Aim of this series: the pressure giving GaBN2 (P-6m2) a change in volume per atom of -6.796 % within 0.700 %, found from runs with HSE06+D3 in VASP 6.6.1. Settings available for the runs: 1, 2, 3 and 4 GPa. Nothing in between could be run.

First run at 3 GPa: -10.572 %. Since the value was too low and one run gave no direction, the next run was placed at 1 GPa. Result: -4.785 %.

The last two results, joined by a straight line, put the target near 1.7 GPa. The next run was at 2 GPa, the closest available, and gave -8.101 %. The search stopped without success. Runs at the neighbouring settings 1 GPa and 2 GPa fell on either side of the target, -6.796 %, both outside the tolerance. 2 GPa was the closer, with -8.101 %. By linear interpolation the target corresponded to about 1.6 GPa.